## Tuning the shortest interatomic distance of CdF2 (fluorite) by biaxial strain in the plane normal to [001]

This study addressed the biaxial strain in the plane normal to [001] required for a shortest interatomic distance of 2.318 Å in CdF2 (fluorite), within 0.002 Å. The shortest interatomic distance was calculated with PBEsol using the unnamed plane-wave code. Only the settings -1.5, 0, +0.5, +2 and +3 % were available for the calculations.

At 0 %, the initial run resulted in 2.331 Å.

Because stretching a crystal usually moves its atoms apart and the last result was too high, the search proceeded to −1.5 %. This run gave 2.318 Å. The result was accordingly accepted as matching the target of 2.318 Å, and the search was stopped.